### Which biaxial strain in the (10-10) plane gives ZnS (wurtzite) the right mean nearest-neighbour distance

The question here is at which biaxial strain in the (10-10) plane the mean nearest-neighbour distance of ZnS (wurtzite) reaches 2.3278 Å, within 0.0009 Å. We'll answer it with revPBE+D3 calculations in SIESTA. The runs are limited to -1, 0, +1 and +2 %, with nothing in between.

At +1 %, the result is 2.3407 Å. We know that stretching a crystal usually moves its atoms apart. With the current value too high, the sensible next step is -1 %, and that gives 2.3276 Å. That lands inside the tolerance around the target of 2.3278 Å, so we stop. For the record, interpolation between the runs puts exactly 2.3278 Å at about -0.97 %.